This entry determines, by calculations with PBE+D4 in CP2K, the share of Cd replaced by Zn that brings the lattice parameter c of MgCdTe2 (R3m) to 22.2791 Å within 0.0300 Å. Runs can be performed only at 0, 25, 75 and 100 %.

Starting at 0 %, one obtains 22.4780 Å. At the extreme setting used first, the value was too high. This leaves only the settings on one side to be tried. The run at 75 % gives 21.9696 Å.

A straight line through the last two runs reaches the target at about 29 %. The nearest available setting, 25 %, gives 22.2843 Å. That result lies within the tolerance, and the search is complete.